The goal is to find the strain along [010] under uniaxial stress at which the minimum direct gap for WMo2S6 (Cm) comes to 1.25 eV, within 0.01 eV. I ran PBE+D3(BJ) calculations in GPAW 26.7.0 at several settings. Runs are limited to -1.5, -0.75, 0, +0.75 and +1.5 %, and no other settings are available.

The first run, at 0 %, gives 1.32 eV. The value is above the target, but a single run doesn't show the direction. A second run at +1.5 % gives 1.19 eV. A straight-line fit to the last two runs points to about +0.81 %. The nearest setting is +0.75 %, with a result of 1.25 eV. That's within the tolerance, so the search is done.